We want to find, among 10 crystals that contain lanthanum, one with a density of states near the Fermi level of 0.30 states/eV per atom (within 0.03 states/eV per atom). Each candidate is calculated in turn using SCAN in VASP. Here is the volume per atom for each candidate, taken from earlier calculations:

| candidate | volume per atom (Å³) |
|---|---|
| LaCo2Ge2 (I4/mmm) | 16.7 |
| LaPd3 (Cu3Au type) | 18.4 |
| LaIr2Si2 (I4/mmm) | 17.2 |
| La3Si2 (P4/mbm) | 28.0 |
| NaLaTa2O6 (Fm-3m) | 12.7 |
| La2WMoN6 (Pmm2) | 13.6 |
| La3PbC (Pm-3m) | 28.4 |
| LaAl2 (cubic Laves) | 22.3 |
| LaRu2 (cubic Laves) | 18.6 |
| LaPd2Ge2 (I4/mmm) | 19.2 |

Earlier results show that, for crystals that contain lanthanum, those with a larger volume per atom mostly have a higher density of states near the Fermi level. The choice of candidates follows this.

Starting with LaCo2Ge2, the calculated density of states near the Fermi level is 0.61 states/eV per atom.

This is too high. Going to a smaller volume per atom leads to NaLaTa2O6, at 12.7 Å³, which gives 0.28 states/eV per atom.

So this is the one, and the search ends after two runs.